## A hunt through crystals that contain selenium for a given band gap

The task: find, among 16 crystals that contain selenium, a crystal whose band gap comes within 0.07 eV of 2.66 eV. GPAW computes one candidate after the other with r2SCAN.

Earlier calculations already give the formation energy of each candidate, listed below.

```
candidate     structure  formation energy (eV/atom)
Bi2SeO2          I4/mmm                       −1.03
Zn2Hg2TeSe2S       P3m1                       −0.48
Ge4TeSe2S        P4/mmm                       −0.08
TaAlSe4          I4_1md                       −0.72
HgPb2Te2Se         I4mm                       −0.37
K2SeBr6           Fm-3m                       −1.14
Mg2CdSe2S          Imm2                       −1.27
ZnPb2Te2Se         P3m1                       −0.45
PbSe          rock salt                       −0.67
MgHgTeSe           Pmm2                       −0.73
Pb10SeS9           C2/m                       −0.68
CsMgAgSe2         P-4m2                       −0.56
Cd8TeSe7           C2/m                       −0.61
Zn12Te10SeS          P1                       −0.62
ZnCd3Se3S          Amm2                       −0.77
SnSe2             Fd-3m                       −0.42
```

Earlier data on crystals that contain selenium suggest that the formation energy and the band gap move apart: a higher formation energy mostly comes with a smaller band gap. The choice of candidates follows this.

1. We begin with CsMgAgSe2, which gives 0.79 eV.
2. That is too low, so we pick a crystal with a lower formation energy: K2SeBr6, with −1.14 eV/atom. It gives 1.85 eV.
3. To raise the value, we try Mg2CdSe2S, with a formation energy of −1.27 eV/atom, which is lower. It returns 2.63 eV.

That matches the target of 2.66 eV, and the search ends after three runs.